Finding the biaxial strain in the (001) plane that gives YSc2In2N5 (Imm2) the wanted mean nearest-neighbour distance

For YSc2In2N5 (Imm2), the mean nearest-neighbour distance should come to 2.291 Å, within 0.001 Å, and the task is to find the biaxial strain in the (001) plane that does this. Calculations are made with PBE in SIESTA. Runs are possible only at the following settings: -0.8, 0, +0.8 and +1.6 %.

The run at 0 % comes out at 2.299 Å. The value so far is too high. Since stretching a crystal usually moves its atoms apart, the next run moves to -0.8 %, which gives 2.291 Å. With this result inside the tolerance, the search is complete after two runs.